**Screening crystals of space group P-6m2 for a target density of states near the Fermi level**

Using PBE+D3(BJ) in the unnamed code, the density of states near the Fermi level is calculated for candidates from 15 crystals of space group P-6m2 in turn until one lies within 0.020 states/eV per atom of 0.568 states/eV per atom.

Earlier calculations give the mean nearest-neighbour distance for every candidate, as shown in the following table.

| candidate | mean nearest-neighbour distance (Å) |
|---|---|
| VGaSe2S2 | 2.471 |
| TiTeS | 2.606 |
| ReMoTe2S2 | 2.552 |
| NbWS4 | 2.436 |
| YTaTe2Se2 | 2.811 |
| VWS4 | 2.374 |
| ReMoSe2S2 | 2.468 |
| NbWSe2S2 | 2.501 |
| VFeSe2S2 | 2.367 |
| TaWS4 | 2.436 |
| TaMoTe2Se2 | 2.667 |
| RuWO4 | 2.041 |
| YNbTe2Se2 | 2.812 |
| PtMoSe4 | 2.545 |
| PtSeS | 2.505 |

For crystals of space group P-6m2, earlier results link a larger mean nearest-neighbour distance with a higher density of states near the Fermi level in most cases. Candidates are picked on that basis. Starting with VWS4, the result is 0.306 states/eV per atom. Since the value is below the target, a crystal with a larger mean nearest-neighbour distance is chosen next. This is TiTeS (2.606 Å), which gives 0.762 states/eV per atom. Fitting a straight line to the last two points gives a target mean nearest-neighbour distance near 2.507 Å. PtSeS, with 2.505 Å, is the nearest candidate left and gives 0.578 states/eV per atom. This crystal meets the target, which ends the search.